Finding the biaxial strain in the (001) plane at which Si3GeO8 (C2) reaches a target density

The question here is at which biaxial strain in the (001) plane the density of Si3GeO8 (C2) reaches 2.778 g/cm³, within 0.007 g/cm³. Calculations with LDA in Quantum ESPRESSO are used to answer it. Only the settings -0.8, 0, +0.8 and +1.6 % were available for the runs.

A first run is made at 0 % and gives 2.877 g/cm³.

It is known that stretching a crystal usually lowers its density. With the present value too high, the next run therefore uses +1.6 %, which yields 2.778 g/cm³. Here the tolerance is met, and the search stops after two runs in total.